**Searching crystals of space group Pm that contain selenium for a target formation energy**

We search 12 crystals of space group Pm that contain selenium for one with a formation energy of -0.75 eV/atom within 0.02 eV/atom, calculating the formation energy with PBE+D3(BJ) in GPAW 26.7.0 for one candidate at a time. We list the known mean atomic mass of all candidates below.

| candidate | mean atomic mass (u) |
|---|---|
| Mo4TeSe6S | 84.77 |
| In2SbAsTe5Se | 114.33 |
| AlGa3In4Se4S4 | 71.22 |
| TaNbPt2Se7S | 104.07 |
| Bi4Sb4Te6Se3S3 | 121.08 |
| TiW2MoTe3Se4S | 103.52 |
| WMo3Te2SeS5 | 80.51 |
| TaSn3Te3Se5 | 109.56 |
| TaPtSeS3 | 91.86 |
| Bi2SeS2 | 112.21 |
| NbVW2SeS7 | 67.91 |
| HfVTe2Se2 | 107.10 |

Earlier results for crystals of space group Pm that contain selenium show that those with a higher mean atomic mass mostly have a higher formation energy, and this trend guides the choice among the candidates.

We start with Bi4Sb4Te6Se3S3, whose formation energy comes out at -0.29 eV/atom. The value exceeds the target, and we choose TaPtSeS3, whose mean atomic mass is lower at 91.86 u. It gives -0.68 eV/atom. A linear estimate from the last two points suggests a mean atomic mass near 86.62 u. The closest remaining candidate is Mo4TeSe6S, at 84.77 u, giving -0.67 eV/atom. For Mo4TeSe6S, the value departs from the target instead of approaching it, so mean atomic mass only partly guides the choice. We proceed with further candidates. To bring the value down, we select WMo3Te2SeS5, whose mean atomic mass of 80.51 u is lower, and obtain -0.74 eV/atom. With this result, the search finds the crystal that matches the target of -0.75 eV/atom.